**Identifying a crystal with a required density among crystals that contain sulfur**

The aim of this search is to identify, among 10 crystals that contain sulfur, one whose density equals 3.3 g/cm³ to within 0.2 g/cm³. Each candidate was calculated individually with MACE at the MACE-MPA-0 level.

The table below lists the candidates together with their mean atomic mass, which is known in advance.

```
candidate,mean atomic mass (u)
Sc2CdS4 (spinel),47.2
Pb4Te2SeS (P4/mmm),149.4
Mg8SeS7 (P3m1),31.1
AgSbS2 (R-3m),73.4
MgZnCd2S4 (P222_1),55.3
LaFePS (P4/nmm),64.4
RbFe2S3 (Cmcm),48.9
Li6HS2I (C2),23.4
Cr2CuS4 (spinel),42.3
MgZn4S5 (R3m),44.6
```

Previous results for crystals that contain sulfur show a general tendency for the density to be higher when the mean atomic mass is higher, and candidates were chosen with this in mind. For LaFePS, taken first, the result is 6.0 g/cm³. The value lies above the target. The next candidate, Li6HS2I, has a lower mean atomic mass of 23.4 u and yields 2.1 g/cm³. From the last two results, a linear estimate gives a mean atomic mass of approximately 36.0 u. Among the candidates not yet calculated, Mg8SeS7 (31.1 u) is nearest, and its value is 2.2 g/cm³. Since the result is too low, a candidate with a higher mean atomic mass was selected, namely MgZnCd2S4 (55.3 u), which gives 3.9 g/cm³. A straight line through the last two results puts the target at a mean atomic mass of about 46.8 u. Of the remaining candidates, Sc2CdS4 comes closest (47.2 u), and it gives 3.4 g/cm³. This crystal meets the requirement, and no further candidates were examined.